To find which of 11 crystals of space group Cmmm that contain nitrogen has a Young's modulus of 278.8 GPa within 3.0 GPa, I calculated the candidates one by one with PET-MAD-S 1.6 in UPET. Earlier calculations provide the formation energy for each candidate, as listed in the following table.

```
candidate	formation energy (eV/atom)
Ti2TaNbN4	-1.55
YSc4GaN6	-1.76
NbNF	-1.68
Si4CN3	0.31
Sc7InN8	-1.94
Ti2NbVN4	-1.57
ZrHf2NbN4	-1.74
YSc5N6	-2.14
Hf3TiN4	-1.92
Zr2TiNbN4	-1.72
ZrTi2NbN4	-1.74
```

In earlier results for crystals of space group Cmmm that contain nitrogen, the ones whose formation energy is higher mostly have a Young's modulus that is lower. This trend, which I apply only within crystals of space group Cmmm that contain nitrogen, guided the choice.

1. For the first candidate, Hf3TiN4, the calculation gives 342.3 GPa.
2. The value is above the target. Moving to a higher formation energy, I calculated Ti2TaNbN4, whose formation energy is −1.55 eV/atom, and found 309.9 GPa.
3. Because this is too high, I picked Si4CN3 next, with a higher formation energy (0.31 eV/atom). The calculation yields 278.6 GPa.

The search therefore ends here, with this crystal as the one sought.